# Screening of crystals of space group R3m that contain sulfur for a given formation energy

We looked for a formation energy of -0.238 eV/atom, within 0.020 eV/atom, among 9 crystals of space group R3m that contain sulfur. One candidate at a time was calculated with PET-MAD-S 1.6+D3(BJ) in UPET.

The following table lists the mean atomic mass, which is known for every candidate.

| candidate | mean atomic mass (u) |
|---|---|
| MoS2 | 53.36 |
| WS2 | 82.65 |
| Hg7Se3S4 | 126.38 |
| Zn5Se2S3 | 58.10 |
| Al4TeSe2S | 53.19 |
| Ga4TeSe2S | 74.56 |
| In4TeSe2S | 97.11 |
| Zn2Cd2SeS3 | 66.34 |
| InBi3Se3S3 | 107.49 |

Earlier results for crystals of space group R3m that contain sulfur show that those with a higher mean atomic mass mostly have a higher formation energy. This trend guides the choice of candidates.

The first calculation, for Zn5Se2S3, gave -0.966 eV/atom. With the result below the target, we turned to Hg7Se3S4, whose mean atomic mass of 126.38 u is higher. It yielded -0.251 eV/atom. It is therefore the crystal that was looked for. The search required two runs.